Calculations with LDA in SIESTA were used to determine at which thickness of a film with (100) faces the ionisation energy of LiGaS2 (Pmn2_1) comes to 6.106 eV, within 0.008 eV. The geometries were taken from an earlier relaxation with PBEsol. Runs are available at 5.7, 9.5, 13.3 and 17.1 Å and at no other settings, which means the setting in question can only be one of these.

Starting at 9.5 Å, the calculation gives 6.170 eV. Being too high, this value calls for a second run to settle the direction, made at 5.7 Å and giving 6.205 eV.

Having gone the wrong way, the search continues on the other side, at 13.3 Å, with a result of 6.103 eV. Since the value is within the tolerance, the search ends at this run, having used three runs in total.

Taken together, the runs described above are summarized below in the order of their execution.

```
thickness (Å),ionisation energy (eV)
9.5,6.170
5.7,6.205
13.3,6.103
```